Our question concerns GaInP2 (P-4m2): what biaxial strain in the (001) plane brings its minimum direct gap to 1.57 eV, give or take 0.01 eV? To find out, we run HSE06@PBE calculations in GPAW. The structures entering these calculations come from an earlier relaxation with PBEsol. The set of possible settings is fixed: runs can be made at 0, +0.8, +1.6 and +2.4 %, but not at any other value.

Our first run is at 0 %, and it comes out at 1.75 eV. Since the first run already sat at an end of the range and came out too high, the search can only move the other way. +0.8 % gives 1.71 eV. The result improved but did not reach the target, so we continue to +2.4 %, where the calculation gives 1.57 eV. Since the value now falls within the tolerance, no further runs are needed, and the search finishes after three runs.

Here are all the runs from this section, listed in the order they were carried out.

```
strain (%)  minimum direct gap (eV)
0                              1.75
0.8                            1.71
2.4                            1.57
```